The task is to find the biaxial strain in the (001) plane at which Al3Ga2As5 (I-4m2) has an in-plane stress of 1.850 GPa, to within 0.200 GPa. Each run uses r2SCAN+D3(BJ) in VASP 6.6.1. Runs can only be done at -1.6, -0.8, +0.8 and +1.6 %. Nothing in between is available.

Starting at +0.8 %, the calculation returns 0.953 GPa.

We know that more stretching needs more tensile stress. With the value so far too low, the next setting to try is +1.6 %. It gives 1.845 GPa.

The search ends at +1.6 %, where the value of 1.845 GPa meets the target of 1.850 GPa.